CdCu2SnO4 (P-3m1): solving for the biaxial strain in the (0001) plane at a wanted volume per atom

For CdCu2SnO4 (P-3m1), I searched for the biaxial strain in the (0001) plane that gives a volume per atom of 14.75 Å³ within 0.02 Å³, using PBEsol in VASP 6.6.1. Only -0.75, 0, +0.75 and +1.5 % can be run, and nothing in between.

At 0 % the result is 14.47 Å³.

The value so far is too low. Since stretching a crystal usually gives it more volume, the next setting to try is +0.75 %, which gives 14.61 Å³.

The last two runs, joined by a straight line, reach the target at roughly +1.50 %. At +1.5 %, the nearest possible setting, the result is 14.74 Å³.

That is within the tolerance of the target, so the search stops here after three runs.

The full list of runs, in order of execution:

```
strain (%)	volume per atom (Å³)
0	14.47
0.75	14.61
1.5	14.74
```